For W4Se5S3 (P3m1), which biaxial strain in the (0001) plane brings the in-plane stress to 2.3 GPa? We accept a result within 0.5 GPa. Calculations are done with PET-MAD-S 1.6+D3(BJ), using UPET 0.3.1. Only -2, -1, +1 and +2 % can be used as settings.

The search begins at −1 %, where the value is −2.6 GPa.

The value so far is too low. Since more stretching needs more tensile stress, the next setting is +2 %. It gives 5.0 GPa.

The linear estimate from the last two runs is about +0.9 %. We take +1 %, the closest available setting. The result is 2.6 GPa.

This meets the target of 2.3 GPa. The search took three runs.

The table sums up the runs. The rows follow the order of calculation.

\begin{tabular}{lr}
\hline
strain (\%) & in-plane stress (GPa) \\
\hline
-1 & -2.6 \\
2 & 5.0 \\
1 & 2.6 \\
\hline
\end{tabular}